Among 15 films with (11-20) faces, we want one whose electron affinity is 2.9 eV, within 0.1 eV. The electron affinity is calculated for each candidate in turn, with PBE in GPAW.

Earlier calculations give the following band gap for each candidate.

| candidate | crystal structure | film | band gap (eV) |
|---|---|---|---|
| ZnO(11-20) | wurtzite | 9.9 Å | 1.2 |
| ZnSnN2(11-20) | R3m | 8.5 Å | 0.2 |
| Zn2TeS(11-20) | R3m | 8.2 Å | 1.8 |
| Li4CdP2(11-20) | R-3m | 10.9 Å | 0.9 |
| AlGa2AsP2(11-20) | P3m1 | 9.8 Å | 1.0 |
| AlBiO3(11-20) | R3c | 8.1 Å | 2.8 |
| Mg3TeSeS(11-20) | P3m1 | 4.3 Å | 3.0 |
| B2PN(11-20) | P3m1 | 7.2 Å | 1.0 |
| LiHF2(11-20) | R-3m | 9.1 Å | 7.5 |
| InAlSb2(11-20) | R3m | 6.8 Å | 0.2 |
| MgCd2Te3(11-20) | P3m1 | 9.3 Å | 1.7 |
| Zn2CdO3(11-20) | P3m1 | 5.1 Å | 1.2 |
| AlInSbN(11-20) | R3m | 3.9 Å | 1.4 |
| Na3I2Cl(11-20) | P-3m1 | 4.4 Å | 3.6 |
| Ga2InSb2As(11-20) | P3m1 | 6.6 Å | 0.4 |

Among films with (11-20) faces, those with a larger band gap mostly have a smaller electron affinity, judging by earlier results. That shapes which candidate we try. We start with AlInSbN(11-20). Its electron affinity is 3.7 eV. Above target, so on to AlBiO3(11-20), where the band gap is larger (2.8 eV). It gives 2.4 eV. A linear estimate from the last two points lands at about 2.3 eV for band gap. The closest remaining candidate is Zn2TeS(11-20) (1.8 eV), which gives 3.7 eV. Summary of where the search ended: after three runs, the results and the guiding rule point to a band gap between 1.8 eV and 2.8 eV. None of the candidates we have not yet tried sits in that window. For reference, the nearest value we found was 2.4 eV, for AlBiO3(11-20).